We search for the biaxial strain in the (001) plane at which the mean nearest-neighbour distance of Ge2Sn3C (I-4m2) reaches 2.5055 Å within 0.0010 Å, using PBE calculations in VASP. The available settings are limited to 0, +0.75, +1.5 and +2.25 %.

We start at 0 % and obtain 2.4899 Å.
The current value is too low. Since stretching a crystal usually moves its atoms apart, the next run uses +0.75 % and gives 2.4975 Å.
A linear estimate from the last two runs places the target near +1.54 %. We run the closest available setting, +1.5 %, and obtain 2.5050 Å.
This lies within the tolerance of the target, and the search ends here.